**Mean nearest-neighbour distance of Al2Ga2GeO8 (C2/m) as a function of strain along [001] under uniaxial stress**

This search uses MACE-MPA-0+D3(BJ) in MACE 0.3.16 to find out at which strain along [001] under uniaxial stress the mean nearest-neighbour distance of Al2Ga2GeO8 (C2/m) comes to 1.8111 Å, within 0.0004 Å. Runs can be done only at -2.4, -1.2, 0, +1.2 and +2.4 %, and at no other settings.

We start at 0 %, which gives 1.8154 Å. The current value is too high. It is known that stretching a crystal usually moves its atoms apart, so -1.2 % is the sensible next setting. It gives 1.8133 Å. Drawing a straight line through the last two results puts the target near -2.5 %. We run the nearest available setting, -2.4 %, and get 1.8113 Å. This result is within tolerance, and the search is done.